Our target is a minimum direct gap of 1.905 eV, with a tolerance of 0.020 eV. The candidates are 9 sheets that contain selenium. We compute their minimum direct gaps one by one with PBE+D3(BJ) in VASP. Before starting, we collect the mean nearest-neighbour distance of each candidate. These results come from earlier calculations and appear in the table below.

```
candidate,form,mean nearest-neighbour distance (Å)
MoSeS,"turned 180°, S over Se",2.45
SbAsTeSe2,"turned 180°, Se over Se",2.77
Hf2SeS3,single layer,2.56
Sb2Te2Se,"turned 180°, Se over Te",2.95
Hf4Se5S3,single layer,2.59
GaInTeSe,"turned 180°, Se over In",2.64
Ga2SeS,"parallel, S over Se",2.41
ZrTeSe,3 layers,2.75
HfSn2Se6,single layer,2.70
```

Among sheets that contain selenium, a larger mean nearest-neighbour distance mostly goes with a smaller minimum direct gap. This is known from earlier results. It helps us choose the next candidate. First we take MoSeS. Its minimum direct gap is 1.019 eV. The result falls short of the target. The next candidate should have a smaller mean nearest-neighbour distance. We take Ga2SeS, whose mean nearest-neighbour distance is 2.41 Å, and obtain 1.906 eV. That is close enough to 1.905 eV. This crystal is our answer.